## How to pick, from crystals of space group P6/mmm that contain silicon, a crystal with a chosen volume per atom

Our question: among 11 crystals of space group P6/mmm that contain silicon, which one has a volume per atom of 19.65 Å³, to within 0.40 Å³? Each candidate is calculated separately with PBE+U in VASP. For every candidate, the mean atomic mass is already known. The table lists it.

\begin{tabular}{lr}
\hline
candidate & mean atomic mass (u) \\
\hline
CaGd3Pt2Si6 & 89.21 \\
Gd3Co11Si4 & 68.46 \\
Gd2Pd7Si3 & 95.31 \\
NdGd3Cu2Si6 & 75.97 \\
GdCo6Si6 & 52.26 \\
Eu2RhSi3 & 81.85 \\
Gd2IrSi3 & 98.50 \\
GdFe6Si6 & 50.83 \\
Gd3Fe11Si4 & 66.58 \\
Eu2PdSi3 & 82.43 \\
Gd2HgSi3 & 99.89 \\
\hline
\end{tabular}

A useful pattern from earlier results: among crystals of space group P6/mmm that contain silicon, a higher mean atomic mass mostly comes with a larger volume per atom. We will use this as a guide.

1. We start with GdFe6Si6. The calculation gives 12.75 Å³.
2. To bring the value up toward the target, we try NdGd3Cu2Si6, with a higher mean atomic mass of 75.97 u. The result is 19.57 Å³.

After two runs, we have our answer: NdGd3Cu2Si6, with 19.57 Å³, meets the target of 19.65 Å³.